The question addressed here is at which thickness of a film with (11-20) faces the density of states near the Fermi level of HfMoN2 (P-6m2) reaches 0.452 states/eV per atom, within 0.010 states/eV per atom, and it is answered by r2SCAN calculations in GPAW 26.7.0. Calculations are available only at 4.4, 5.9, 7.3 and 8.8 Å, so the answer can be given only in terms of these settings.

A first calculation at 4.4 Å gives a value of 0.696 states/eV per atom. The opening run used a setting at the limit of the range, and its value turned out to be too high. This left only one side of the range open, so the search moved on to 7.3 Å, where the value was 0.558 states/eV per atom. Since the step moved towards the target but did not reach it, the next run goes further in the same direction, to 8.8 Å, and returns 0.449 states/eV per atom. This lies within the tolerance of the target, and the search therefore ends here.

The runs described above are collected in the table below, in the order in which they were carried out.

| thickness (Å) | DOS within 0.2 eV of the Fermi level (states/eV per atom) |
|---|---|
| 4.4 | 0.696 |
| 7.3 | 0.558 |
| 8.8 | 0.449 |